# Lattice parameter c of KNbO3 (R3m) tuned by share of K replaced by Rb

Aim of this series: the share of K replaced by Rb giving KNbO3 (R3m) a lattice parameter c of 7.06 Å within 0.01 Å, found from runs with PBEsol in the unnamed plane-wave code. The runs were limited to 0, 33.3, 66.7 and 100 %. No other settings were possible.

Run 1 was made at 66.7 % and gave 7.02 Å. Too low. With only one point the direction was not known, so a second run followed at 0 %, giving 6.95 Å. The change went away from the target. Reversed to 100 %, which gave 7.06 Å. The result lay within the tolerance, so the search stopped there.

The runs were as follows, in the order they were done.

| share replaced (%) | c (Å) |
|---|---|
| 66.7 | 7.02 |
| 0 | 6.95 |
| 100 | 7.06 |